# Locating a specified reflectance at 589 nm among crystals that contain oxygen

Candidates: 13 crystals that contain oxygen. The reflectance at 589 nm of each is calculated in turn with SCAN in VASP until one reaches 7.43 % within 0.60 %. Known band gaps of the candidates, from earlier calculations, are as follows.

| candidate | structure | band gap (eV) |
|---|---|---|
| BaHfN2O8 | P-3m1 | 3.7 |
| Ta2PbBi2O9 | I4/mmm | 2.1 |
| BeO | P4_2/mnm | 8.1 |
| Ca2GeO4 | I4/mmm | 3.8 |
| BaHfP2O8 | P-3m1 | 5.1 |
| ScTaSn2O6 | Fm-3m | 2.2 |
| SrCaSn2O6 | P4/mmm | 2.3 |
| Ba2SnO4 | I4/mmm | 3.4 |
| Ba3PbO4 | Amm2 | 2.2 |
| LaAlO3 | R-3c | 4.5 |
| AgNbO3 | P4mm | 1.7 |
| LiNbO3 | P4mm | 2.2 |
| MgSiO3 | Cmcm | 6.0 |

Earlier results for crystals that contain oxygen show that a larger band gap mostly goes with a lower reflectance at 589 nm. This guides the choice among crystals that contain oxygen. The search starts with Ca2GeO4, which gives 10.46 %. The result is above the target, so the next candidate has a larger band gap: LaAlO3, at 4.5 eV. It gives 12.71 %. Against the rule of thumb, LaAlO3 moved the result away from the target. The band gap does not determine the outcome alone. The search goes on. Since the value exceeds the target, BaHfP2O8 is chosen next for its larger band gap of 5.1 eV. Result: 7.01 %. This crystal meets the target of 7.43 % within tolerance. The search ends after three runs.